The aim is to find, among 15 crystals of space group P3m1 that contain sulfur, one with an effective electron mass of 0.50 mₑ within 0.01 mₑ. Candidates are calculated one at a time with PBE+D3(BJ) in SIESTA 5.4.2.

The table below lists the minimum direct gap for each candidate, taken from earlier calculations.

| candidate | minimum direct gap (eV) |
|---|---|
| MgZn2CdS4 | 1.8 |
| Zn5CdS6 | 1.9 |
| Zn2Cd2SeS3 | 0.9 |
| Zn2SeS | 1.7 |
| ZnHgS2 | 0.6 |
| Al4Te2SeS | 1.3 |
| Sn4Se3S5 | 0.8 |
| In4Se3S | 0.4 |
| Al4Se3S | 2.2 |
| Ga4Te2SeS | 0.4 |
| MgZn3Te2S2 | 0.6 |
| MgZn3TeS3 | 0.5 |
| Ga4TeSe2S | 0.4 |
| Zn4SeS3 | 1.9 |
| Ga4SeS3 | 1.4 |

Among crystals of space group P3m1 that contain sulfur, a larger minimum direct gap has in earlier results mostly gone with a larger effective electron mass. The search makes use of this. First, MgZn2CdS4 is calculated, giving 0.18 mₑ. Since the result is too low, Zn5CdS6 is chosen next for its larger minimum direct gap of 1.9 eV. The result is 0.18 mₑ. As the value is below the target, Al4Se3S is tried next, having a larger minimum direct gap (2.2 eV). It yields 0.50 mₑ. The crystal therefore meets the requirement, and the search stops after three runs.